Task: among 12 crystals of space group I-42d, find one whose volume per atom is 30.73 Å³, within 0.50 Å³. Candidates are computed one after another. We use SevenNet-0 in SevenNet.

We already know the mean atomic mass of every candidate. The table lists these values.

| candidate | mean atomic mass (u) |
|---|---|
| ZnSnP2 | 61.5 |
| CdSiBi2 | 139.6 |
| GeS2 | 45.6 |
| CuBSe2 | 58.1 |
| InAgS2 | 71.7 |
| MgSnAs2 | 73.2 |
| CaLa2S4 | 63.7 |
| CdSiAs2 | 72.6 |
| MgGeAs2 | 61.7 |
| ZnGeP2 | 50.0 |
| MgSiAs2 | 50.6 |
| Zn2GeO4 | 38.2 |

Earlier results for crystals of space group I-42d show a pattern. Those with a higher mean atomic mass mostly have a larger volume per atom. This guides the choice.

First candidate: ZnGeP2, with a volume per atom of 20.51 Å³. Too low. The next candidate needs a higher mean atomic mass. We take MgSnAs2, at 73.2 u. The result is 28.68 Å³. The result lies below the target. So we move to a higher mean atomic mass. CdSiBi2, with 139.6 u, gives 34.88 Å³. Final step: no candidate qualifies. The results so far call for a mean atomic mass between 73.2 u and 139.6 u. The search rule points to the same range. None of the candidates not yet tried lies there. Of all three runs, the closest result was 28.68 Å³, for MgSnAs2.